Among 13 crystals that contain tungsten, one with a Fermi velocity of 3.15 ×10⁵ m/s is wanted, to within 0.20 ×10⁵ m/s. The Fermi velocity is obtained for each candidate in turn with AM05, using SIESTA. Each structure had first been relaxed with PBEsol.

The search is guided by the mean atomic mass, known for all candidates and given below.

| candidate | structure | mean atomic mass (u) |
|---|---|---|
| TiRu2W | P4/mmm | 108.5 |
| TaW2Mo | P2/m | 161.1 |
| W2Mo | CdI2 type | 154.5 |
| Co2WSi | Heusler | 82.4 |
| TaNbW2 | P2/m | 160.4 |
| AlWN2 | P3m1 | 59.7 |
| CoNiW2 | Pmmm | 121.3 |
| ZrWC2 | P-6m2 | 74.8 |
| TaWC2 | R-3m | 97.2 |
| W2C | CdI2 type | 126.6 |
| VWN2 | P4/mmm | 65.7 |
| CoCuW2 | P4/mmm | 122.5 |
| TiTaW2 | P2/m | 149.1 |

In earlier results for crystals that contain tungsten, a higher Fermi velocity was mostly found where the mean atomic mass was higher. This relation, limited to crystals that contain tungsten, is used to select candidates.

Beginning with TiTaW2, the result is 3.90 ×10⁵ m/s. Too high, so the search moves to a lower mean atomic mass. CoCuW2, at 122.5 u, yields 3.84 ×10⁵ m/s. This is too high, so the next candidate has a lower mean atomic mass: TiRu2W, with 108.5 u. It gives 4.52 ×10⁵ m/s. The value for TiRu2W departs from the target, contrary to expectation from its mean atomic mass. Other factors play a part, and the search proceeds. Since the result exceeds the target, ZrWC2 is chosen next for its lower mean atomic mass of 74.8 u. Its value is 3.14 ×10⁵ m/s. The crystal sought has therefore been found, after four runs.